Calculations with PBEsol in VASP 6.6.1 determine at which pressure the change in volume per atom of CoPtO2 (R-3m) comes to −1.67 % within 0.08 %. The available settings are limited to 1.5, 3, 4.5 and 6 GPa.

The search begins at 1.5 GPa, which gives −0.56 %.

The result at the extreme setting exceeds the target, which leaves settings on a single side. Of these, 4.5 GPa is the next to run, and it returns −1.64 %. This lies within the tolerance of the target, and the search ends here.